Calculations with PET-OMat-S in UPET were used to find the biaxial strain in the (001) plane at which Mg2C3 (Pnnm) attains an in-plane stress of 2.144 GPa, within 0.400 GPa. No settings other than -2, -1, +1 and +2 % can be used in the calculations.

The calculation at −1 %, the first of the series, gave −1.883 GPa.

The result up to this point was too low. This, together with the fact that more stretching needs more tensile stress, led to +2 % being calculated next, and 4.006 GPa was obtained.

A linear estimate from the last two runs places the target near +1.1 %. The run was made at +1 %, the closest setting available, and gave 1.983 GPa.

The value agrees with the target of 2.144 GPa within the tolerance, and the search was therefore stopped after three runs.

A complete list of the runs, arranged in order of execution, is given in the following table.

```
strain (%),in-plane stress (GPa)
-1,-1.883
2,4.006
1,1.983
```